The maximum atomic spin moment of 10 crystals of space group Amm2 is computed candidate by candidate at the r2SCAN level in the unnamed plane-wave code until a value of 1.5 μB within 0.1 μB is obtained. The crystal structures were not relaxed in these calculations but taken from a prior relaxation with PBEsol.

For each candidate, the density of states near the Fermi level obtained in earlier calculations is summarised in the table below.

\begin{tabular}{lr}
\hline
candidate & DOS within 0.2 eV of the Fermi level (states/eV per atom) \\
\hline
Fe3CoAuPd & 0.6 \\
Y2Mn2AlSb & 0.5 \\
FeNiB2 & 0.3 \\
Co3PtSi4 & 0.3 \\
GdY5 & 0.8 \\
VMnB2 & 0.4 \\
VWO5 & 0.2 \\
Fe3CoNiPd & 0.8 \\
NbMnB2 & 0.3 \\
Co2Pd4Si3 & 0.4 \\
\hline
\end{tabular}

In previous results for crystals of space group Amm2, the density of states near the Fermi level and the maximum atomic spin moment tend to rise together, so a higher density of states near the Fermi level is taken to indicate a larger maximum atomic spin moment when candidates are selected.

1. A value of 2.2 μB is obtained for VMnB2, the first candidate.
2. The result lies above the target, and the next candidate is therefore FeNiB2, whose density of states near the Fermi level is lower at 0.3 states/eV per atom. A value of 1.5 μB is obtained.

The target of 1.5 μB is thus met by this crystal, and no further candidates were examined.